In this part I wanted to find out which of 16 arsenic-doped crystals that contain selenium has a substitution energy of 1.14 eV, within 0.08 eV. I calculated the substitution energy for one candidate at a time with PET-OMat-S+D3(BJ) in UPET.

The following table shows the change in volume per atom of the candidates, as known from earlier calculations.

\begin{tabular}{lrrr}
\hline
candidate & crystal structure & defect & change in volume (\%) \\
\hline
GaTlTeSe & P-6m2 & As-doped, cell of 32 atoms & -1.556 \\
W4SeS7 & P3m1 & As-doped, cell of 36 atoms & 0.112 \\
Ga2TeSe & P-6m2 & As-doped, cell of 32 atoms & -1.651 \\
W3MoSe6S2 & P3m1 & As-doped, cell of 36 atoms & 0.175 \\
BiSb3Te3Se3 & R3m & As-doped, cell of 30 atoms & -1.190 \\
WSe2 & P6\_3/mmc & As-doped, +2.4\% biaxial strain in the (0001) plane, cell of 24 atoms & -0.204 \\
CdSe & zinc blende & As-doped, cell of 32 atoms & 0.128 \\
ZrHfSe2S2 & P-3m1 & As-doped, cell of 24 atoms & -0.244 \\
MoSeS & P-3m1 & As-doped, cell of 36 atoms & -0.089 \\
ZnSe2 & Pa-3 & As-doped, cell of 24 atoms & -0.189 \\
BiSbSe2I2 & Pmn2\_1 & As-doped, cell of 24 atoms & -0.511 \\
Mg2Zn2HgSe5 & I-4m2 & As-doped, cell of 50 atoms & 0.170 \\
MoTeSe & P-6m2 & As-doped, cell of 24 atoms & -0.714 \\
ZrHfSeS3 & P3m1 & As-doped, cell of 24 atoms & 0.057 \\
Sn2SeS3 & P3m1 & As-doped, cell of 24 atoms & 0.025 \\
GaCuSe2 & I-42d & As-doped, cell of 32 atoms & 1.342 \\
\hline
\end{tabular}

I chose the next candidate based on earlier results for arsenic-doped crystals that contain selenium, where a larger change in volume per atom usually comes with a higher substitution energy.

1. For As-doped ZrHfSeS3, the first candidate, I got a substitution energy of 2.83 eV.
2. This was too high, so I chose a crystal with a smaller change in volume per atom next: As-doped GaTlTeSe, whose change in volume per atom is -1.556 %. It gave 0.88 eV.
3. I drew a straight line through my last two results, which reaches the target at a change in volume per atom of roughly -1.341 %. I therefore chose As-doped BiSb3Te3Se3, whose change in volume per atom is -1.190 %, and got 0.70 eV.
4. The result for As-doped BiSb3Te3Se3 moved away from the target, against the rule of thumb, so the change in volume per atom is clearly not all that matters. I continued the search anyway. To bring the result up, I went to As-doped MoTeSe, which has a larger change in volume per atom (-0.714 %). Its result was 1.01 eV.
5. The straight line through the two most recent results meets the target at a change in volume per atom of about -0.514 %. The nearest candidate still left was As-doped BiSbSe2I2 (-0.511 %), which gave 1.12 eV.

So the answer is As-doped BiSbSe2I2, with 1.12 eV. This took five runs.